# SiGeO4 (Ima2): the pressure that gives a chosen minimum direct gap

The question here is the pressure at which the minimum direct gap of SiGeO4 (Ima2) comes to 3.850 eV, within 0.020 eV. It is answered by calculations with PBE in SIESTA 5.4.2. Calculations can be done at 0, 1.5, 3 and 6 GPa and at no other setting.

The first value, obtained at 0 GPa, is 3.757 eV. A value that is too low at the outermost setting leaves a single direction open. The search therefore continues with 1.5 GPa and obtains 3.842 eV. This is within the tolerance, and the search ends.